# A numerical search through crystals of space group R3m that contain carbon for a wanted density

Using UPET 0.3.1 with PET-OMAD-S, I determine which of 11 crystals of space group R3m that contain carbon has a density of 4.58 g/cm³, to within 0.20 g/cm³, by calculating one candidate after another. Known beforehand is the mean atomic mass of each candidate, as listed here:

```
candidate  mean atomic mass (u)
GePb5C4                     116
Ti3C2                        34
TiTaC2                       63
Hf2Ti2CN3                    63
Mo2Si5C7                     30
NbSnC2                       59
HfTaC2                       96
ZrTaC2                       74
NbSiGeC                      51
HfSiC2                       58
NbVBC                        42
```

For crystals of space group R3m that contain carbon, earlier results show the mean atomic mass and the density mostly rising together: a higher mean atomic mass, a higher density. I choose the candidates with this in mind.

I begin with Hf2Ti2CN3 and obtain a density of 9.96 g/cm³.

The last value is too high. I continue with Mo2Si5C7, whose mean atomic mass of 30 u is lower, and get 4.51 g/cm³.

This crystal is the one I was looking for, so the search ends here.